We have 12 crystals of space group Pmmm. We want one whose maximum zone-centre phonon frequency without LO shift is 304.36 cm⁻¹, give or take 4.00 cm⁻¹. The maximum zone-centre phonon frequency without LO shift comes from EAM calculations in LAMMPS, one crystal after another.

Here is the mean nearest-neighbour distance for each candidate, taken from earlier calculations.

```
candidate  mean nearest-neighbour distance (Å)
NiAg2Pd                                  2.739
Pd5Pt                                    2.736
CoNiCu2                                  2.514
Fe3CoNi8                                 2.502
CoNiPd2                                  2.636
Fe2Ni3Au3                                2.605
FeCoPdPt                                 2.614
FeCoNiPt                                 2.544
Fe2CoPd                                  2.539
Co2PdPt                                  2.614
Fe2CoNi                                  2.509
Fe2CoPt                                  2.508
```

Among crystals of space group Pmmm, earlier results link mean nearest-neighbour distance and maximum zone-centre phonon frequency without LO shift: those with a larger mean nearest-neighbour distance mostly have a lower maximum zone-centre phonon frequency without LO shift. This helps us pick. For Co2PdPt, the first candidate, the maximum zone-centre phonon frequency without LO shift is 255.69 cm⁻¹. Too low. We move to a smaller mean nearest-neighbour distance and pick Fe3CoNi8, whose mean nearest-neighbour distance is 2.502 Å. This gives 311.02 cm⁻¹. A straight line through the last two results puts the target at a mean nearest-neighbour distance of about 2.515 Å. Of the remaining candidates, CoNiCu2 comes nearest (2.514 Å). It gives 301.91 cm⁻¹. This crystal meets the target of 304.36 cm⁻¹. The search ends after three runs.